## Searching crystals that contain zinc for a target longitudinal speed of sound

Target: a longitudinal speed of sound of 4.332 km/s ± 0.080 km/s, among 11 crystals that contain zinc. Each longitudinal speed of sound is calculated individually with PET-OMat-S in UPET 0.3.1.

For all candidates, the mean atomic mass is known in advance:

| candidate | structure | mean atomic mass (u) |
|---|---|---|
| ZnIn2TeSe3 | Cm | 94.22 |
| ZnAl4As4Se | R3m | 55.20 |
| ZnAg2SiTe4 | I-4 | 102.45 |
| ZnHgSe2 | P3m1 | 105.98 |
| Zn5HgTe4Se2 | P3m1 | 99.65 |
| Zn2HgTe2Se | I-4m2 | 110.92 |
| ZnCdHg3Te4Se | Cm | 136.89 |
| Mg7Zn2CdSe4S6 | P1 | 46.08 |
| ZnSiAsP | R3m | 49.84 |
| Zn3HgSe2S2 | Cm | 77.35 |
| Zn4TeSe2S | Cm | 72.39 |

In earlier results for crystals that contain zinc, the longitudinal speed of sound is mostly lower where the mean atomic mass is higher. The search relies on this within these crystals.

The search begins with ZnAl4As4Se, whose longitudinal speed of sound is 5.409 km/s. The result is above the target. We move to a higher mean atomic mass and try Zn5HgTe4Se2 (99.65 u), which gives 3.495 km/s. From a linear estimate, the target lies at a mean atomic mass of about 80.21 u. Among the candidates left, Zn3HgSe2S2 is closest with 77.35 u, giving 4.011 km/s. A straight line through the two latest results suggests a mean atomic mass of about 63.48 u. The next run is for Zn4TeSe2S, at 72.39 u, and gives 4.183 km/s. The search was aimed at 4.332 km/s and is now closed without a result. Going by the results and the rule used to pick candidates, the mean atomic mass should lie between 55.20 u and 72.39 u. No untried candidate sits in that interval. The best approach came from Zn4TeSe2S, with 4.183 km/s.